### A target ionisation energy among films that contain selenium

This search looks for a crystal with an ionisation energy of 5.0 eV, within 0.1 eV, among 13 films that contain selenium. The ionisation energy is calculated with PBE0@PBE in GPAW, one candidate at a time. The crystal structures were relaxed beforehand with PBEsol. Earlier calculations give the band gap for every candidate. They are listed below.

```
candidate        crystal structure    film  band gap (eV)
ZnCdSe2(010)                    Cm   8.3 Å            3.3
Na3SbSe4(001)                I-43m  18.5 Å            2.7
Zn3TeSeS(11-20)               P3m1   8.1 Å            3.5
BaSeS3(001)                 P2_1/m  13.6 Å            2.7
Zn4SeS3(010)                    Cm   5.8 Å            4.5
CsGaSe3(010)                P2_1/c  12.8 Å            3.6
Zn3SeS2(11-20)                P3m1   7.7 Å            4.1
MgGeSe3(11-20)                 R3c   9.9 Å            2.2
Ge3TeSeS(11-20)               P3m1   9.9 Å            1.6
Pb5Te2Se3(100)                C2/m   6.4 Å            2.0
ZnHgSeS(11-20)                 R3m   8.1 Å            2.8
TlBiTeSe(11-20)                R3m   6.5 Å            1.3
SnPbSeS(11-20)                 R3m   8.4 Å            2.0
```

For films that contain selenium, earlier results show a trend. Where the band gap is larger, the ionisation energy is mostly higher. The choice of candidates follows this trend.

1. Pb5Te2Se3(100) is calculated first. It gives 5.4 eV.
2. The result lies above the target. The search moves to a smaller band gap. The next candidate is Ge3TeSeS(11-20), with 1.6 eV. It yields 5.2 eV.
3. This result is too high. The next candidate therefore has a smaller band gap. It is TlBiTeSe(11-20), with a band gap of 1.3 eV. Its result is 5.0 eV.

This is the crystal the search was looking for. It was found after three runs.